## A computational search of crystals of space group Pm for a specified band gap

This search targets a band gap of 1.7 eV, within 0.1 eV, among 9 crystals of space group Pm. Each candidate is calculated separately with HSE06@PBE in GPAW 26.7.0. All structures had been relaxed with PBE prior to these calculations.

For all candidates, the mean atomic mass is available beforehand:

<table>
<tr><th>candidate</th><th>mean atomic mass (u)</th></tr>
<tr><td>ZrSiGe3SnN8</td><td>40.57</td></tr>
<tr><td>Cs3KAg2As2</td><td>100.43</td></tr>
<tr><td>Zn8SeS7</td><td>51.65</td></tr>
<tr><td>GaIn2BN4</td><td>45.78</td></tr>
<tr><td>AlGa2In3P6</td><td>58.06</td></tr>
<tr><td>Lu2SiGeO7</td><td>51.15</td></tr>
<tr><td>ZrSi2N4</td><td>29.06</td></tr>
<tr><td>Al2GaInSb4</td><td>90.69</td></tr>
<tr><td>CdSnO2</td><td>65.78</td></tr>
</table>

Guided by earlier results for crystals of space group Pm, in which the band gap is mostly smaller where the mean atomic mass is higher, the search proceeds accordingly.

First, Al2GaInSb4 is calculated, yielding 0.6 eV. This is too low, so a crystal with a lower mean atomic mass follows: CdSnO2, with 65.78 u. It gives 0.8 eV. Since the value lies below the target, we choose Lu2SiGeO7, a crystal with a lower mean atomic mass (51.15 u). It returns 5.8 eV. A straight line through the last two results puts the target at a mean atomic mass of about 63.15 u. Of the remaining candidates, AlGa2In3P6 comes nearest (58.06 u) and gives 1.7 eV. No further candidates need to be examined, since this crystal meets the tolerance.